# Screening films with (001) faces by ionisation energy

Which of 15 films with (001) faces has an ionisation energy of 7.0 eV, within 0.2 eV? To find out, I calculated the ionisation energy of the candidates one at a time with PBE in Quantum ESPRESSO.

Earlier calculations provide the band gap for all of the candidates, which I list here.

<table>
<tr><th>candidate</th><th>crystal structure</th><th>film</th><th>band gap (eV)</th></tr>
<tr><td>PbS(001)</td><td>rock salt</td><td>15.0 Å</td><td>0.871</td></tr>
<tr><td>TiNbO4(001)</td><td>P2_1/c</td><td>5.1 Å</td><td>0.148</td></tr>
<tr><td>AgReO4(001)</td><td>I4_1/a</td><td>5.8 Å</td><td>2.467</td></tr>
<tr><td>ScN(001)</td><td>rock salt</td><td>4.5 Å</td><td>0.523</td></tr>
<tr><td>PdTe2(001)</td><td>Pa-3</td><td>6.8 Å</td><td>0.191</td></tr>
<tr><td>ZrSiO4(001)</td><td>I4_1/a</td><td>10.6 Å</td><td>3.964</td></tr>
<tr><td>ZnAs(001)</td><td>Pbca</td><td>3.8 Å</td><td>1.043</td></tr>
<tr><td>CdSb(001)</td><td>Pbca</td><td>4.4 Å</td><td>1.044</td></tr>
<tr><td>GeO2(001)</td><td>rutile</td><td>8.7 Å</td><td>0.478</td></tr>
<tr><td>ScNbO4(001)</td><td>I4_1/a</td><td>8.0 Å</td><td>3.324</td></tr>
<tr><td>AlInO3(001)</td><td>C2/m</td><td>11.7 Å</td><td>0.919</td></tr>
<tr><td>PbTe(001)</td><td>rock salt</td><td>9.8 Å</td><td>0.877</td></tr>
<tr><td>MgGeO3(001)</td><td>C2/m</td><td>11.9 Å</td><td>2.584</td></tr>
<tr><td>Li2CrO3(001)</td><td>C2/c</td><td>4.7 Å</td><td>0.733</td></tr>
<tr><td>HfO2(001)</td><td>rutile</td><td>6.4 Å</td><td>4.196</td></tr>
</table>

To choose the next candidate, I relied on earlier results for films with (001) faces: those with a larger band gap mostly show a higher ionisation energy.

The first candidate was Li2CrO3(001), for which the ionisation energy came out as 3.4 eV.

To bring the value up, the next crystal needed a larger band gap. I took ZrSiO4(001), with 3.964 eV, and the result was 7.4 eV.

From a linear estimate through the last two results, a band gap of about 3.641 eV would be needed. The nearest candidate left was ScNbO4(001), at 3.324 eV, giving 7.6 eV.

The result for ScNbO4(001) moved away from the target, against the rule of thumb, so the band gap is evidently not all that counts. I continued the search nonetheless. As the value was too high, I moved to MgGeO3(001), whose band gap of 2.584 eV is smaller. It gave 7.1 eV.

The target is met by MgGeO3(001), at 7.1 eV, after four runs in all.